The aim is to find, among 12 crystals that contain indium, one with a minimum direct gap of 1.5 eV, give or take 0.1 eV. Candidates are calculated one by one with LDA in FLEUR MaX-R8.1. Structure relaxation was done separately, with PBEsol, ahead of the calculations reported here. Here is the mean atomic mass of every candidate, which is known beforehand.

```
candidate	structure	mean atomic mass (u)
ScAlInN3	P3m1	38
InP	wurtzite	73
LiInS2	P3m1	46
Sc2AlIn2N5	Imm2	42
Cs2InAgCl6	Fm-3m	70
InAlSb2	P-4m2	96
Al2GaInN4	Pm	37
Al3InSb2As2	Amm2	74
GaInCu2O4	P-3m1	47
In2O3	Ia-3	56
Sc2AlInN4	R3m	36
Al2InN3	P-3m1	35
```

Earlier results for crystals that contain indium show that those with a higher mean atomic mass mostly have a smaller minimum direct gap, which helps guide the choice.

Candidate one is Al3InSb2As2, and it gives 0.2 eV.

The result is below the target. Moving to a lower mean atomic mass, we try LiInS2 (46 u), which gives 0.5 eV.

That is too low, so a crystal with a lower mean atomic mass is next: Al2InN3, whose mean atomic mass is 35 u. It gives 3.0 eV.

By a straight line through the two latest points, the target corresponds to a mean atomic mass of about 42 u. We pick Sc2AlIn2N5, at 42 u, and get 1.4 eV.

With 1.4 eV, the crystal Sc2AlIn2N5 meets the target. That took four runs in total.